**Finding the pressure that gives AlGa3Sb4 (P3m1) the wanted lattice parameter a**

For AlGa3Sb4 (P3m1), which pressure gives a lattice parameter a of 4.2385 Å within 0.0080 Å? Calculations with SevenNet-0 in SevenNet 0.13.0 answer this. The calculations cover 0, 2, 4 and 6 GPa. No other settings are available.

Run 1 at 0 GPa gives 4.3960 Å. Current result: too high. From physics, pressure usually shortens the lattice parameters. So the search moves to 2 GPa. Result: 4.3354 Å. A linear estimate puts the target near 5.2 GPa. The run at 6 GPa, the nearest available, gives 4.2390 Å. The target was 4.2385 Å. This result is within the tolerance, so the search stops.